The aim here is to find at which biaxial strain in the (111) plane the electronic permittivity of SiC (zinc blende) comes to 7.12, within 0.01. I answer this with PBEsol calculations in VASP. Calculations can be carried out only at the following settings: -2, -1, 0, +1 and +2 %.

The first run, at +2 %, gave 7.18. Starting from an extreme setting gave a value that was too high. With every remaining setting on one side, +1 % was tried next, and the result was 7.12. The result agrees with the target within the tolerance, and the search was complete after two runs.